This search covers 10 crystals that contain tin and targets a longitudinal speed of sound of 6.7 km/s within 0.2 km/s. The longitudinal speed of sound is calculated for each candidate in turn, with r2SCAN in the unnamed code. We start from the mean nearest-neighbour distance of the candidates, as found in earlier calculations.

```json
[
  {"candidate": "Sn9Pb3O16", "structure": "C222", "mean nearest-neighbour distance (Å)": 2.13},
  {"candidate": "SnSe", "structure": "rock salt", "mean nearest-neighbour distance (Å)": 3.01},
  {"candidate": "SiGe3Sn2", "structure": "Imm2", "mean nearest-neighbour distance (Å)": 2.49},
  {"candidate": "ThSn3", "structure": "Cu3Au type", "mean nearest-neighbour distance (Å)": 3.35},
  {"candidate": "RbSnI3", "structure": "cubic perovskite", "mean nearest-neighbour distance (Å)": 3.36},
  {"candidate": "GeSnO4", "structure": "P-42_1m", "mean nearest-neighbour distance (Å)": 1.92},
  {"candidate": "K2GeSnSb2", "structure": "P3m1", "mean nearest-neighbour distance (Å)": 3.06},
  {"candidate": "SiSn", "structure": "zinc blende", "mean nearest-neighbour distance (Å)": 2.61},
  {"candidate": "Mg2SnO4", "structure": "Imma", "mean nearest-neighbour distance (Å)": 2.02},
  {"candidate": "SnO2", "structure": "Pbcn", "mean nearest-neighbour distance (Å)": 2.03}
]
```

In earlier results for crystals that contain tin, candidates with a larger mean nearest-neighbour distance were mostly those with a lower longitudinal speed of sound. This informs which one we try next. The first result, for K2GeSnSb2, is 3.4 km/s. The result is below the target. Next is Mg2SnO4, with a smaller mean nearest-neighbour distance of 2.02 Å, giving 7.2 km/s. Drawing a straight line through the latest two results gives a mean nearest-neighbour distance of about 2.16 Å. We calculate Sn9Pb3O16 (2.13 Å) and obtain 3.5 km/s. The last two results point, on a straight line, to a mean nearest-neighbour distance of about 2.03 Å. The nearest remaining crystal is SnO2, with 2.03 Å, giving 6.8 km/s. This crystal fits the search, and no further candidates need to be checked.